Find the share of Ga replaced by Al at which GaInSeS (P3m1) has a band gap of 1.03 eV, within 0.03 eV. The runs use PBE+D3(BJ) in VASP 6.6.1. The search is restricted to 0, 33.3, 66.7, 83.3 and 100 %, since no other settings can be run.

The first run, at 83.3 %, gives 1.13 eV.

The value is above the target, but one point gives no direction. A second run at 33.3 % gives 0.81 eV.

Drawing a straight line through the last two points puts the target near 68 %. We run the nearest setting, 66.7 %, and get 1.04 eV.

This meets the target: at 66.7 % the value is 1.04 eV, after three runs.

The runs are listed below in the order in which they were made.

```
share replaced (%)  band gap (eV)
83.3                         1.13
33.3                         0.81
66.7                         1.04
```